For SiO2 (rutile), the task is to find the biaxial strain in the (100) plane at which the volume per atom comes to 7.44 Å³, give or take 0.01 Å³. The runs were done with non-SCC DFTB in DFTB+. Keep in mind that we can only run the calculations at -1, -0.5, 0, +0.5 and +1 %, so the answer has to be one of those settings.

Starting at 0 %, the value is 7.48 Å³. The current result is too high, and stretching a crystal usually gives it more volume. Putting those two together, the next setting to try was -0.5 %. It gave 7.44 Å³. This is close enough to the target of 7.44 Å³, and the search ends after two runs.